### Which pressure gives MgO (rock salt) the volume per atom we want

At what pressure does the volume per atom of MgO (rock salt) come to 8.28 Å³ (within 0.04 Å³)? To find out, we ran PET-OMAD-S+D3(BJ) calculations in UPET 0.3.1. Only a fixed set of settings is available for runs, namely 0, 5, 10 and 20 GPa.

At 0 GPa, the first calculation gives 9.14 Å³. So far the result is too high. The physics helps here: pressure lowers the volume per atom. Following that, we go to 5 GPa, which gives 8.87 Å³. A straight line through the last two runs reaches the target at about 15.9 GPa. The nearest available setting is 20 GPa, which gives 8.27 Å³. That lands within the tolerance, so we are done after three runs.